The task is to find the share of Ni replaced by Fe for which the density of MnCoNi6 (P4/mmm) equals 8.683 g/cm³, allowing 0.030 g/cm³. Runs are done with PBE in Quantum ESPRESSO. Possible settings for the runs: 0, 16.7, 50 and 83.3 % only.

At 50 % the result is 8.272 g/cm³. Since the value is too low and one run cannot show the trend, a run at 16.7 % follows. It gives 8.561 g/cm³. From a linear estimate the target lies at about 3 %. The run at 0 %, as near as is available, gives 8.665 g/cm³. This is close enough to 8.683 g/cm³, so the search ends here, after three runs.